Goal: find the biaxial strain in the (10-10) plane at which ScInN2 (R-3m) has a band gap of 1.35 eV, within 0.03 eV. We use PBE calculations in SIESTA. The data set covers 0, +1, +2 and +3 % and no other settings.

At +2 %, the first run gives 1.49 eV. This is above the target, and the direction is not yet known. The next run is at +3 % and gives 1.33 eV. This matches the target of 1.35 eV within the tolerance. The search stops after two runs. The runs can be interpolated. This puts exactly 1.35 eV at about +2.88 %.